The aim is to set the share of Sb replaced by As so that Mg3Sb2 (C2/m) reaches a volume per atom of 25.837 Å³, to within 0.200 Å³. Calculations with PET-OMAD-S in UPET are used for this. Bear in mind that the runs are limited to 0, 25, 50, 75 and 100 %.

Run one, at 25 %, returns 24.533 Å³. The result lies below the target, and one run gives no direction. So we also run at 50 %, which gives 23.425 Å³. This is worse, not better. So we switch to the other side, at 0 %. There the value is 25.700 Å³. This is within the tolerance, so the search ends.